# Determination of the strain along [110] under uniaxial stress at which CaO (rock salt) reaches a specified uniaxial stress

The aim is to determine the strain along [110] under uniaxial stress for which CaO (rock salt) attains a uniaxial stress of −4.70 GPa, within a tolerance of 0.50 GPa. The calculations are carried out in VASP with TM. Calculations are available only at the following settings: -2.4, -1.2, +1.2 and +2.4 %.

A first calculation at −1.2 % returns −2.44 GPa.

So far the result is too high. It is known that more stretching needs more tensile stress. The search therefore moves to −2.4 %, which yields −4.88 GPa. This value meets the target of −4.70 GPa within the tolerance, which concludes the search.